The aim of this numerical experiment is to find, among 10 crystals of space group P-3m1, one whose maximum zone-centre phonon frequency without LO shift is 201.0 cm⁻¹ within 20.0 cm⁻¹. The maximum zone-centre phonon frequency without LO shift is calculated with PET-OMat-S in UPET 0.3.1, one candidate at a time. To guide the search, we use the mean atomic mass, which is known for each candidate and is shown below.

| candidate | mean atomic mass (u) |
|---|---|
| TlIr2Pb2 | 200.6 |
| TiAl2Pd3 | 70.2 |
| Cs2MnCuI6 | 114.6 |
| Li3LaBi2 | 96.3 |
| BaEuSi4 | 66.9 |
| Co5AuSn6 | 100.3 |
| Nb2SiN3 | 42.7 |
| Nb2N3 | 45.6 |
| KAgCl2 | 54.5 |
| MgPb2Te2Se | 128.8 |

For crystals of space group P-3m1, earlier results indicate that a higher mean atomic mass mostly comes with a lower maximum zone-centre phonon frequency without LO shift, so the next candidate is picked accordingly.

We begin with Nb2SiN3, and the calculation gives 702.6 cm⁻¹. Since the result lies above the target, we turn to a crystal with a higher mean atomic mass, namely MgPb2Te2Se at 128.8 u. It gives 202.0 cm⁻¹. This lies within the tolerance around the target of 201.0 cm⁻¹, so this crystal is the one sought, found after two runs.